Calculations with PBEsol in VASP are used to find the biaxial strain in the (100) plane at which the volume per atom of Na3BN2 (P2_1/c) comes to 13.81 Å³, to within 0.03 Å³. Calculations are available only at -1.6, -0.8, 0, +0.8 and +1.6 %.

The first run, at 0 %, gives 13.67 Å³.

The value obtained so far is too low. Since stretching a crystal usually gives it more volume, the next setting is +0.8 %, which gives 13.80 Å³.

This is within the tolerance of the target, and the search ends here.